At what thickness of a film with (10-10) faces does the ionisation energy of ZnTe (wurtzite) reach 5.142 eV, within 0.010 eV? We answer this with PBEsol calculations in Quantum ESPRESSO 7.5. The calculations can be done at 3.7, 7.4, 11.1 and 14.8 Å. No other settings are available.

At 7.4 Å, the first run gives 5.194 eV. The result is too high. To see which way to go, we need a second run. At 11.1 Å we get 5.147 eV. The search ends here, after two runs, since this result meets the target within the tolerance.